**Dependence of the volume per atom of Pb4SeS3 (Pm-3m) on the biaxial strain in the (001) plane**

This section determines the biaxial strain in the (001) plane that brings the volume per atom of Pb4SeS3 (Pm-3m) to 27.27 Å³, to within 0.09 Å³, using PBE as implemented in CP2K 2026.2. Calculations are available only at the settings -1.2, 0, +1.2 and +2.4 %.

The initial run is made at 0 % and gives 27.90 Å³. The value so far is too high. Since stretching a crystal usually gives it more volume, the next run used −1.2 %, which gave 27.30 Å³. Since this value is within the tolerance of the target value, no further runs are needed.